# Sc2Si2O7 (C2/m): finding the biaxial strain in the (001) plane that gives the wanted effective electron mass

At what biaxial strain in the (001) plane does the effective electron mass of Sc2Si2O7 (C2/m) reach 1.986 mₑ, within 0.006 mₑ? We answer this with LDA calculations in CP2K 2026.2. The crystal structures were relaxed beforehand with a different method, PBE. Only a fixed set of settings can be run: 0, +1, +2 and +3 %.

At 0 %, the first run gives 1.964 mₑ. Since the first setting was at the end of the list and gave a value that is too low, the remaining settings all lie on one side. We take +1 %. The result is 1.990 mₑ. Good, that is within the tolerance. No more runs are needed. Between the runs, interpolation gives about +0.85 % for exactly 1.986 mₑ.